# A target maximum zone-centre phonon frequency without LO shift among crystals that contain tungsten

Among 12 crystals that contain tungsten, we look for one with a maximum zone-centre phonon frequency without LO shift of 188.3 cm⁻¹ within 20.0 cm⁻¹. SevenNet-0 calculations in SevenNet handle one candidate after the other.

The following table lists the mean nearest-neighbour distance for each candidate, taken from earlier calculations.

\begin{tabular}{lrr}
\hline
candidate & structure & mean nearest-neighbour distance (Å) \\
\hline
Ti2WSi2 & P4/mbm & 2.508 \\
TaW2Si6 & Fmmm & 2.615 \\
WMo6 & R-3 & 2.733 \\
W2MoSi6 & Immm & 2.611 \\
CrW2MoN4 & P3m1 & 2.123 \\
TiNiWMo & F-43m & 2.668 \\
TaW3C2 & P6\_3/mmc & 2.275 \\
NbCrWN3 & Imm2 & 2.075 \\
HfWN & P31m & 2.158 \\
HfWO5 & Pm & 1.930 \\
Ti4WN5 & Immm & 2.123 \\
WMo7N8 & P2/m & 2.169 \\
\hline
\end{tabular}

This trend holds for crystals that contain tungsten in earlier results: as the mean nearest-neighbour distance gets larger, the maximum zone-centre phonon frequency without LO shift mostly gets lower. It guides which candidate comes next.

1. For HfWO5, the first candidate, the calculation yields 864.3 cm⁻¹.
2. Since the value is too high, we move to a larger mean nearest-neighbour distance and calculate WMo6 (2.733 Å), which yields 165.3 cm⁻¹.
3. A straight line through the last two results puts the target at a mean nearest-neighbour distance of about 2.707 Å. Among the remaining candidates, TiNiWMo comes nearest (2.668 Å), and it gives 191.6 cm⁻¹.

This is the crystal the search looks for, so the search stops.